A search among crystals of space group P6/mmm for a specified volume per atom

This brief records a search among 12 crystals of space group P6/mmm for a volume per atom of 16.5 Å³ (tolerance 0.8 Å³). Each candidate is calculated in turn with VASP 6.6.1 at the PBEsol level.

The mean atomic mass of each candidate is already known and is listed below.

| candidate | mean atomic mass (u) |
|---|---|
| ZrNbB4 | 37.90 |
| NaC12 | 12.86 |
| Na | 22.99 |
| SrIn5 | 110.29 |
| ScSi2 | 33.71 |
| YSi2 | 48.36 |
| Sc | 44.96 |
| Lu | 174.97 |
| CO2 | 14.67 |
| LaNi2Cu3 | 74.49 |
| CoSn | 88.82 |
| ScB2 | 22.19 |

In earlier results for crystals of space group P6/mmm, the mean atomic mass and the volume per atom mostly rise together, so that a higher mean atomic mass tends to accompany a larger volume per atom. This informs the choice of candidate.

1. The first candidate is ZrNbB4, with a volume per atom of 9.6 Å³.
2. Being too low, the last result points to a higher mean atomic mass. LaNi2Cu3, with 74.49 u, is calculated next and gives 14.4 Å³.
3. Drawing a straight line through the last two points gives a mean atomic mass of approximately 90.50 u. Among the candidates not yet calculated, CoSn (88.82 u) is nearest, and it gives 16.4 Å³.

This is the crystal that was sought, and the search ends here.